Using PBE+D3(BJ) in VASP, we look for the biaxial strain in the (0001) plane that brings the band gap of ZrHfSeS3 (P3m1) to 0.759 eV, allowing a tolerance of 0.020 eV. It should be kept in mind that the calculations were restricted to 0, +1.2, +2.4 and +3.6 %.

At 0 %, the initial run returns 0.394 eV. With the extreme setting already giving too low a value, the search can only proceed in one direction. The next run therefore uses +2.4 %, and the value it gives is 0.730 eV. The value approached the target but did not reach it. Moving on to +3.6 %, the result is 0.771 eV. This meets the target of 0.759 eV within the tolerance, which concludes the search after three runs.